Search over the biaxial strain in the (0001) plane for SiGe2Sn (P31m), target volume per atom 26.646 Å³, tolerance 0.100 Å³. Method PET-OMat-S, program UPET. Available settings for the runs: -3, -1.5, 0, +1.5 and +3 %. No other values can be run.

First run at 0 %: 25.949 Å³. Value too low at this point. Because stretching a crystal usually gives it more volume, the correction points toward +1.5 %. Run at +1.5 %: 26.611 Å³. That meets the target 26.646 Å³ within tolerance. Search stopped after two runs.